## Matching a desired minimum direct gap within a set of crystals that contain germanium

The task is to find, among 10 crystals that contain germanium, a crystal whose minimum direct gap is 6.585 eV, allowing a deviation of 0.200 eV. We calculate the candidates one after another with PBE0@PBE in GPAW. All structures had been relaxed beforehand, using PBEsol.

For every candidate the mean atomic mass is already known, as listed in the following table.

```
candidate,structure,mean atomic mass (u)
GeC3O8,C2,19.72
SiGePbN4,Pm,51.99
MgGeSb2,Pna2_1,85.11
ZrGe2SnO6,R3m,45.12
Ca4SiGe,P4/mmm,43.50
Ge3N4,I-43d,39.13
Ge3TeSeS,P3m1,76.09
SiGeSn2O8,C2,38.84
SiGeO4,I4_1md,27.45
Au2GeS3,Cc,93.79
```

To choose among the candidates, we can draw on earlier results for crystals that contain germanium. In these, crystals with a higher mean atomic mass mostly have a smaller minimum direct gap.

1. We begin with SiGePbN4. Its minimum direct gap comes out as 2.348 eV.
2. Since the value is too low, the next candidate should have a lower mean atomic mass. We take GeC3O8 (19.72 u) and find 7.148 eV.
3. From a straight line through the last two results we estimate a mean atomic mass of about 23.51 u. The best match among the remaining crystals is SiGeO4 (I4_1md) (27.45 u), for which we find 5.761 eV.

In summary, the search closes without a result. The results so far and the guiding rule point to a mean atomic mass between 19.72 u and 27.45 u, but no untried candidate lies in that range. Across three runs, the closest value was 7.148 eV, obtained for GeC3O8.